Task: find the pressure at which the minimum direct gap of BaGeO3 (cubic perovskite) reaches 1.02 eV, within 0.03 eV. Calculations with HSE06 in PySCF 2.15.1 answer this. Before these calculations, all structures had been relaxed with r2SCAN. At 0, 2, 4 and 8 GPa a run is possible, and at no other setting.

A first calculation at 0 GPa returns 0.52 eV. Already at an end of the range, the first run gave a value that is too low. That leaves settings on one side only. Next is 4 GPa, which gives 0.79 eV.

By a linear estimate, the target lies near 7.4 GPa. The next run uses the nearest setting, 8 GPa, and returns 1.02 eV. Close enough to 1.02 eV. The search stops after three runs.